Here it is shown how the pressure can be found at which the volume per atom of Si2GeCO8 (P3) equals 11.746 Å³ to within 0.100 Å³. Each run is a calculation with PET-OMAD-S in UPET 0.3.1. Runs are restricted to a fixed set of settings, namely 0, 5, 10 and 15 GPa.

At 0 GPa, the first run gives 13.707 Å³. The result obtained so far is too high. This can be corrected by using the fact that pressure lowers the volume per atom. On that basis 10 GPa is chosen, giving 12.185 Å³. A linear estimate from the last two runs puts the target at about 12.9 GPa. Since the nearest setting that can be used is 15 GPa, the next run is made there. It gives 11.729 Å³. The required accuracy has been reached, and the search is finished with three runs.